Which of the crystals that contain lead has the wanted transverse speed of sound

Here 11 crystals that contain lead are searched for a transverse speed of sound of 4.1 km/s, within 0.1 km/s. PET-OMat-S runs in UPET take them one after another. Known in advance, the mean atomic mass of each candidate is listed below:

```
candidate           mean atomic mass (u)
Si3PbC4 (P3m1)                     42.44
K4PbP2 (R-3m)                      60.79
YMgAuPb (F-43m)                   129.35
Ge3PbTe2SeS (Pm)                   98.92
Sn2PbSe2S (P-3m1)                 105.77
SnPb3S4 (Cmmm)                    108.57
Mg3Sn2PbSe6 (C2/m)                 82.61
Si2PbC3 (P6_3mc)                   49.90
Co3Pb2 (R-3m)                     118.24
CaPbBi2 (P4/mmm)                  166.31
Na2GePbS4 (C2/m)                   56.76
```

Earlier results for crystals that contain lead show that a higher mean atomic mass mostly goes with a lower transverse speed of sound. This guides the choice. Mg3Sn2PbSe6 comes first, with a transverse speed of sound of 2.2 km/s. To bring the value up, the next candidate has a lower mean atomic mass: Si3PbC4 (42.44 u). It returns 4.6 km/s. The last two points suggest, on a straight line, a mean atomic mass of about 50.81 u. With 49.90 u, Si2PbC3 is the closest remaining choice, giving 4.1 km/s. This is the crystal that was looked for.